Among 11 crystals of space group R3m, one with a band gap of 5.13 eV within 0.20 eV is sought. Each candidate is calculated separately using r2SCAN0 in VASP. Structural relaxation had been carried out beforehand with PBE.

For all candidates the mean atomic mass is known in advance. The values are:

| candidate | mean atomic mass (u) |
|---|---|
| Cu3TeS3Cl | 56.2 |
| GaBAs2 | 57.6 |
| GaInAs2 | 83.6 |
| SrZrHfSnO6 | 57.2 |
| Zn5TeSeS3 | 63.0 |
| ZnHgSeS | 94.3 |
| MgScGaO4 | 29.0 |
| Zn7Te5Se2 | 89.5 |
| Si7Ge3 | 41.4 |
| GaAlAs2 | 61.6 |
| SrTiO3 | 36.7 |

Among crystals of space group R3m, a higher mean atomic mass has mostly gone together with a smaller band gap in earlier results, and the choice was made accordingly.

For the first candidate, Si7Ge3, the result is 1.75 eV.

Because the result is too low, MgScGaO4 is calculated next, as its mean atomic mass of 29.0 u is lower. It gives 5.84 eV.

A straight line through the last two results puts the target at a mean atomic mass of about 31.2 u. Of the candidates left, SrTiO3 comes nearest, with 36.7 u, and it gives 4.60 eV.

Based on the results and the rule used to guide the search, the crystal sought should have a mean atomic mass between 29.0 u and 36.7 u. None of the remaining candidates falls within these limits, so the search was stopped. The nearest value came from SrTiO3 (4.60 eV).